## Which of the crystals of space group I-4m2 has the minimum optical phonon frequency we want?

Using PET-OMat-S in UPET, I calculate the minimum optical phonon frequency of 9 crystals of space group I-4m2 one by one until one comes to 93.83 cm⁻¹, within 4.00 cm⁻¹.

The table below lists the bulk modulus of each candidate, taken from earlier calculations.

```
candidate,bulk modulus (GPa)
Cd2HgTe2Se,36.91
Ga2InAs2P,59.55
KMnIrAs2,38.57
Nb4CN2,249.06
TiNiRuSi2,175.03
YCoIrSi2,158.13
Si2BiSbO8,137.56
MgHg4Se5,41.58
Be4CdSe5,65.51
```

Among crystals of space group I-4m2, earlier results show that a higher bulk modulus mostly comes with a higher minimum optical phonon frequency. So I use the bulk modulus to decide which candidate to try.

I start with Ga2InAs2P. The calculation gives 56.14 cm⁻¹.

The result is below the target. I therefore choose Si2BiSbO8, with a higher bulk modulus of 137.56 GPa, and get 93.78 cm⁻¹.

With this result I have found the crystal I was looking for.